Search among crystals that contain niobium for a target band gap

Among 12 crystals that contain niobium, we looked for a band gap of 1.482 eV to within 0.080 eV, calculating one candidate at a time with PBEsol in FLEUR. All calculations started from structures that had been relaxed with HSE06. The mean atomic mass was already known for every candidate and is listed below.

```
candidate	structure	mean atomic mass (u)
BaNbNO2	P4mm	55
NbAlO4	P2_12_12	31
NbAuN2	R-3m	79
Nb2Co2SiGe	P-4m2	67
CsNbO3	P4mm	55
LiNbN2	R-3m	32
K2TaNbO6	R3m	45
NbInO4	P2/c	45
NbCuN2	R-3m	46
NbCoGe	half-Heusler	75
CaNbNO2	P4mm	36
KNbO3	P4mm	36
```

Among crystals that contain niobium, a higher mean atomic mass had mostly gone with a smaller band gap in earlier results, and we chose candidates accordingly. The search began with K2TaNbO6. Its band gap was 2.207 eV. This was too high, so a crystal with a higher mean atomic mass came next: BaNbNO2, whose mean atomic mass is 55 u. It gave 1.455 eV. It was within the tolerance, so this crystal was the one sought and the search stopped.